Determination of the pressure at which AlB2N3 (C2/m) attains a target minimum direct gap

The question addressed was at which pressure the minimum direct gap of AlB2N3 (C2/m) attains 2.925 eV, within 0.008 eV. It was answered by LDA calculations performed with VASP 6.6.1. The calculations were based on structures relaxed in advance with r2SCAN+rVV10. For this search, computations are limited to the settings 0, 0.5, 1, 1.5 and 2 GPa.

The search was started at 0 GPa. The result was 2.888 eV.

A value below the target was obtained in the first run, which used a setting at one end of the range. The search is therefore continued on the one remaining side, with 0.5 GPa. The result is 2.930 eV.

The target of 2.925 eV is thus met within the tolerance, and the search is ended after two runs.

Interpolation between the runs places the exact target of 2.925 eV at about 0.440 GPa.